Which of 13 crystals that contain vanadium has a density of states near the Fermi level of 0.45 states/eV per atom, within 0.01 states/eV per atom? The density of states near the Fermi level is calculated with revTPSS in VASP, one candidate at a time. The structures used here are those obtained by relaxation with PBEsol.

Known values of mean atomic mass for the candidates are listed below.

<table>
<tr><th>candidate</th><th>mean atomic mass (u)</th></tr>
<tr><td>VO2 (rutile)</td><td>27.6</td></tr>
<tr><td>NbVCN (P4/mmm)</td><td>42.5</td></tr>
<tr><td>V3Pt2Re3 (P-6m2)</td><td>137.7</td></tr>
<tr><td>ZrTi2VSi4 (Pmm2)</td><td>43.8</td></tr>
<tr><td>NbVN2 (P4/mmm)</td><td>43.0</td></tr>
<tr><td>VNi2PtSi4 (Pm)</td><td>59.5</td></tr>
<tr><td>ZrVN2 (P4/mmm)</td><td>42.5</td></tr>
<tr><td>VNi2Pd3SiGe2 (Pm)</td><td>73.4</td></tr>
<tr><td>VRuN (P4/nmm)</td><td>55.3</td></tr>
<tr><td>V2GeO (Cmmm)</td><td>47.6</td></tr>
<tr><td>VMoS5 (I4mm)</td><td>43.9</td></tr>
<tr><td>VPd3 (I4/mmm)</td><td>92.6</td></tr>
<tr><td>VWC2 (Pmm2)</td><td>64.7</td></tr>
</table>

In earlier results for crystals that contain vanadium, the mean atomic mass and the density of states near the Fermi level mostly rise together: a higher mean atomic mass comes with a higher density of states near the Fermi level. The search uses this.

The calculation for NbVCN, the first candidate, yields 0.54 states/eV per atom. Since the value is too high, the search moves to a lower mean atomic mass. VO2, with 27.6 u, gives 0.45 states/eV per atom. This is the crystal sought. The search ends after two runs.